Reaching a set band gap in CaSe (rock salt) by adjusting the biaxial strain in the (001) plane

This section searches for the biaxial strain in the (001) plane at which CaSe (rock salt) has a band gap of 1.864 eV, within 0.008 eV. The runs use PBE in Elk. All structures were first relaxed with PBEsol, and these relaxed structures were used here. No values are stored for settings other than -3, -2, -1 and 0 %.

Starting at -3 % gives a value of 1.810 eV.
With the first run at an extreme setting and a result below the target, there is no room to go further out. The search continues with -2 % and obtains 1.866 eV.
Since this lies within the tolerance of the target, no further runs are needed.
For exactly 1.864 eV, interpolation between the runs gives a setting of about -2.04 %.